The aim is to find which of 9 crystals with the rock-salt structure that contain arsenic has a volume per atom of 23.5 Å³, to within 0.4 Å³. The volume per atom is calculated for one candidate at a time with LDA in VASP.

The mean atomic mass of each candidate is already known and is listed below.

| candidate | mean atomic mass (u) |
|---|---|
| ScAs | 59.9 |
| GaAs | 72.3 |
| SbAs | 98.3 |
| YAs | 81.9 |
| AsTe | 101.3 |
| InAs | 94.9 |
| BAs | 42.9 |
| FeAs | 65.4 |
| SnAs | 96.8 |

The choice is guided by earlier results for crystals with the rock-salt structure that contain arsenic: in these, the volume per atom is mostly larger where the mean atomic mass is higher.

1. Starting with ScAs, the result is 19.3 Å³.
2. Since this lies below the target, the next candidate is YAs, with a higher mean atomic mass of 81.9 u. It gives 23.2 Å³.

This is the crystal that matches 23.5 Å³, so the search finishes here.